**Screening of crystals that contain magnesium for elastic constant C12**

The task is to identify which of 13 crystals that contain magnesium has an elastic constant C12 of 39.31 GPa, within 4.00 GPa. The elastic constant C12 is calculated for one candidate at a time with PBE in CP2K.

For each candidate, the formation energy is already known from previous calculations and is listed below.

| candidate | structure | formation energy (eV/atom) |
|---|---|---|
| Mg7Ta | Fm-3m | 0.192 |
| MgHfAs2 | I-42d | −0.486 |
| MgTiO3 | R-3 | −2.896 |
| Mg2ZrGeO6 | R3 | −2.503 |
| MgTlH3 | cubic perovskite | 0.082 |
| MgAu | CsCl type | −0.559 |
| Mg2HfGeO6 | R3 | −2.574 |
| MgSnN2 | R3m | −0.123 |
| MgGeN2 | R3m | −0.291 |
| MgScS2I | I-4m2 | −1.354 |
| Mg2Ge | antifluorite | −0.261 |
| MgAg | CsCl type | −0.242 |
| MgSnO3 | R-3 | −1.942 |

The selection relies on a trend seen in earlier results for crystals that contain magnesium: those with a higher formation energy mostly have a lower elastic constant C12.

The search begins with Mg2HfGeO6. Its elastic constant C12 is calculated as 124.75 GPa. Since the result exceeds the target, the next candidate should have a higher formation energy. This is MgSnN2 (−0.123 eV/atom), which gives 71.53 GPa. To lower the result, the next crystal has a higher formation energy: Mg7Ta, at 0.192 eV/atom. Its calculation gives 40.32 GPa. This crystal meets the target of 39.31 GPa within the tolerance and is the one sought.